We want to find, among 11 crystals that contain niobium, one whose Debye temperature is 528 K to within 10 K. Each candidate is calculated in turn with MACE-MPA-0 in MACE 0.3.16.

The mean atomic mass of each candidate is already known and is listed below.

```
candidate      structure  mean atomic mass (u)
TiNb2MoN4          P-3m1                  48.2
TaNb2Sb             Ama2                 122.1
YNbMn2O6              Cc                  38.8
LuNbSi2O8          I-4m2                  37.7
ZrNbCrN3            Imm2                  46.4
Mg2NbGeO6             R3                  31.0
TaNbAl2O8             Cm                  38.0
NbAlTe2            P-3m1                  93.8
ZrNbSi2               Pm                  60.1
NbAlRu2           P4/mmm                  80.5
Lu2TaNbSi4O16      P-4m2                  41.3
```

Since earlier results for crystals that contain niobium show that a higher mean atomic mass mostly goes with a lower Debye temperature, this trend serves as a guide in the search. The first candidate is NbAlRu2, and its Debye temperature comes out as 490 K. Since the result is too low, we move to ZrNbSi2, whose mean atomic mass of 60.1 u is lower. Its result is 522 K. This is the crystal that was sought, so the search ends here.